### Identifying a crystal with a target longitudinal speed of sound among crystals of space group P3m1

The task was to identify which of 13 crystals of space group P3m1 has a longitudinal speed of sound of 3.76 km/s within 0.10 km/s. The longitudinal speed of sound was computed successively for individual candidates with PET-OMAD-S in UPET. The mean nearest-neighbour distance of each candidate, known from earlier calculations, is listed in the following table.

```
candidate    mean nearest-neighbour distance (Å)
MgZn2S3                                   2.3374
InCuSe2                                   2.4510
GaBPN                                     1.7719
TaNbWC3                                   2.1957
AlWN2                                     1.8931
HfTiNb2C2N2                               2.1935
CaAlSiH                                   2.0887
HfTi2SiC4                                 1.9794
Ge4SnPb                                   2.5687
Zn3BeS4                                   2.2344
BeCd2Te2Se                                2.5718
Zn2TeS                                    2.4218
AlIn2Sb3                                  2.7395
```

For crystals of space group P3m1, earlier results indicate that the longitudinal speed of sound is mostly lower where the mean nearest-neighbour distance is larger. The search made use of this relation.

The first candidate, Zn2TeS, gives a longitudinal speed of sound of 4.27 km/s. With the value above the target, the search moved to Ge4SnPb, a crystal with a larger mean nearest-neighbour distance (2.5687 Å), which gives 3.55 km/s. The value lies below the target. The next candidate, InCuSe2, has a smaller mean nearest-neighbour distance of 2.4510 Å and gives 3.72 km/s. As this value matches the target within the tolerance, the search ends with this crystal, after three runs in total.